## Finding the biaxial strain in the (010) plane that gives MgPb2TeSe2 (Imm2) its target volume per atom

At which biaxial strain in the (010) plane does the volume per atom of MgPb2TeSe2 (Imm2) come to 29.8 Å³, within 0.1 Å³? We answer this with MACE-MPA-0 runs in MACE 0.3.16. We can run the calculations only at -1.5, -0.75, 0, +0.75 and +1.5 %.

Starting point 0 %. Result: 29.1 Å³.

We know that stretching a crystal usually gives it more volume. With the value too low, the next setting is +0.75 %, and it returns 29.4 Å³.

From the last two runs a straight line gives roughly +1.75 %. We take +1.5 % as the nearest setting. Result: 29.8 Å³.

This is within the tolerance, so the search stops here.